### A search by density among crystals of space group Pnma

Target: a density of 4.6 g/cm³, within 0.3 g/cm³. Candidates: 9 crystals of space group Pnma. Method: r2SCAN in VASP 6.6.1, one calculation at a time.

The mean atomic mass is known for all of them. It is listed below.

| candidate | mean atomic mass (u) |
|---|---|
| K2PO3F | 25.2 |
| HfRuSi | 102.5 |
| KNaTe | 63.2 |
| LiV2O5 | 23.6 |
| Ga2Se3 | 75.3 |
| HfWSi | 130.1 |
| CaMnO3 | 28.6 |
| ZrVP | 57.7 |
| TiNiGe | 59.7 |

For crystals of space group Pnma, a higher mean atomic mass mostly goes with a higher density. We use this to pick the next candidate.

For ZrVP, the first candidate, the calculation gives 6.3 g/cm³.

Since the result is too high, the next candidate has a lower mean atomic mass. This is CaMnO3, with 28.6 u. Its result: 4.6 g/cm³.

This crystal matches the target 4.6 g/cm³. The search stops after two runs.